Finding the biaxial strain in the (001) plane at which NiAs2 (Pnnm) reaches a target mean nearest-neighbour distance

Here is how I found the biaxial strain in the (001) plane at which NiAs2 (Pnnm) has a mean nearest-neighbour distance of 2.372 Å, to within 0.002 Å. All runs were done with r2SCAN in VASP. Runs are possible only at 0, +0.75, +1.5 and +2.25 %, so that is the set of settings to choose from.

The first run, at 0 %, gave 2.346 Å.
The value so far was too low, and since stretching a crystal usually moves its atoms apart, the next setting had to lie on the side that corrects this. I chose +0.75 %, which gave 2.359 Å.
Drawing a straight line through the last two results puts the target at roughly +1.50 %. The closest setting I could use was +1.5 %, and there the result was 2.373 Å.
Since this lies within the tolerance, the search was complete after three runs.